Aim of this series: the biaxial strain in the (001) plane giving Al3InN4 (Pm) a mean nearest-neighbour distance of 1.9380 Å within 0.0010 Å, found from runs with PET-OMat-S in UPET 0.3.1. Only the settings 0, +1.5, +3 and +4.5 % were available for runs.

A first calculation at 0 % gave 1.9254 Å. So far the result was too low. It is known that stretching a crystal usually moves its atoms apart. On that basis +1.5 % was chosen next. It gave 1.9383 Å. The search ended here, since the result was inside the tolerance. Total: two runs.